## Screening of crystals that contain tungsten by formation energy

Goal: find among 10 crystals that contain tungsten one with a formation energy of -0.699 eV/atom within 0.100 eV/atom. Candidates are calculated one after another using LDA in VASP 6.6.1.

Known mean nearest-neighbour distances from earlier calculations, listed by candidate:

```
candidate  structure  mean nearest-neighbour distance (Å)
WMoN2             Cm                                 2.14
AlIrWMo         Pmmm                                 2.60
VWO5            Amm2                                 1.85
Rh2WMo        P4/mmm                                 2.70
Al5AgWMo      P4/mmm                                 2.70
W4N3          I4/mmm                                 2.11
SrCaZnWO6         Pc                                 2.02
TiWC            P3m1                                 2.09
NbW2          I4/mmm                                 2.73
Sr2NbWO6        P4/m                                 2.12
```

Known trend for crystals that contain tungsten: mean nearest-neighbour distance and formation energy mostly rise together. The choice of candidates follows this.

First: Rh2WMo. Result: -0.204 eV/atom.

The result is above the target. AlIrWMo has a smaller mean nearest-neighbour distance (2.60 Å) and is tried next. It gives -0.275 eV/atom.

By a straight line through the last two points, the target lies at a mean nearest-neighbour distance of about 2.00 Å. The next pick is SrCaZnWO6 (2.02 Å), which gives -2.849 eV/atom.

The value is too low, so the search moves to a larger mean nearest-neighbour distance. WMoN2 has 2.14 Å, and its result is -0.751 eV/atom.

This is the crystal the search was for. The search ends.